This search covers 16 crystals that contain gallium and looks for an effective electron mass of 0.122 mₑ within 0.010 mₑ, using PBEsol as implemented in GPAW for one candidate after another.

From earlier calculations we already know the band gap of every candidate. Here they are:

```
candidate      structure  band gap (eV)
Li2GaInTe4           I-4            1.6
YGaN2               R-3m            1.5
AlGa2As2P          I-4m2            1.3
Ga2CdSiAs4         I-42m            0.3
Mg2Ga3InO8          R-3m            2.6
ScGa3O6               R3            3.2
LiGaS2              P2_1            2.4
Zn2GaCuS4          I-42m            1.2
ZnBeGaCuS4           I-4            1.9
Sr2CaGa3Sn3H3         R3            0.4
AlGaF6            P4/mmm            5.1
Mg2GaAgSe4        Pmn2_1            1.4
Zn2GaAgS4         Pmn2_1            1.5
Al2Ga3InAs6         P31m            0.4
AlGaTeS2            Imm2            1.9
LiGa2AgTe4           I-4            1.0
```

For crystals that contain gallium, earlier results show an effective electron mass that is mostly larger where the band gap is larger. We let this guide which candidate to try.

For Zn2GaCuS4, the first candidate, the effective electron mass is 0.149 mₑ.

To bring the value down we choose a smaller band gap: LiGa2AgTe4 has 1.0 eV and gives 0.118 mₑ.

This is within the tolerance, so the search ends with this crystal after two runs.